# Finding the strain along [100] under uniaxial stress that gives TiNiSiGe (Pm) a chosen mean nearest-neighbour distance

We want to know at which strain along [100] under uniaxial stress the mean nearest-neighbour distance of TiNiSiGe (Pm) comes to 2.459 Å, allowing a deviation of 0.001 Å. Calculations with PBE in SIESTA give the answer. You may choose only among 0, +1, +2 and +3 %, since no other settings can be run.

A first calculation at 0 % yields 2.448 Å. We know that stretching a crystal usually moves its atoms apart. With the current value too low, this points to +2 % as the next setting, which gives 2.459 Å. With this result close enough to 2.459 Å, the search ends after two runs.